The task: find the pressure that gives CaSn2PbO6 (P4/mmm) a band gap of 4.8 eV, within 0.1 eV. We use GLLB-SC in GPAW 26.7.0. We use crystal structures that PBE relaxed beforehand. Only the settings 0, 4, 12 and 16 GPa are available for a run, and the search stays within them.

Starting at 0 GPa, we find 3.4 eV.

The search starts at the end of the available range, but the value there is too low. As a result, every remaining candidate lies on one side, and 12 GPa comes next. It yields 4.5 eV.

The last two runs, joined by a straight line, point to about 15.3 GPa. At 16 GPa, the nearest available setting, we find 4.8 eV.

The search ends here, since the result matches 4.8 eV within the tolerance.